The aim here is to find the biaxial strain in the (0001) plane that gives Sb2Te2Se (R-3m) a volume per atom of 30.20 Å³, within 0.05 Å³. All runs use PBE+D3(BJ), in VASP. Values can be obtained at -2, -1, 0, +1 and +2 %, but not in between.

A first run is made at 0 %. The result is 29.68 Å³. So far the value is too low. It is known that stretching a crystal usually gives it more volume. The search therefore moves to +1 %, which gives 29.94 Å³.

A straight line through the last two runs reaches the target at about +2.0 %. The nearest setting available is +2 %. It gives 30.20 Å³. The result is close enough to the target. The search took three runs.